At which biaxial strain in the (11-20) plane does the in-plane stress of InAg9Sn2 (P-6m2) reach -1.4 GPa, within 0.2 GPa? Calculations with PBE in VASP are used to answer this. Calculations are available at -2.4, -1.2, +1.2 and +2.4 % and at no other settings.

We begin at +2.4 %, where the calculation yields 1.8 GPa. It is known that more stretching needs more tensile stress. Given a value that is too high, the search turns to -1.2 %, where the result is -0.4 GPa. Drawing a straight line through the two latest points, one expects the target at roughly -2.8 %. At -2.4 %, the nearest setting available, the calculation gives -1.3 GPa. The target of -1.4 GPa is thereby met within the tolerance, after three runs in all.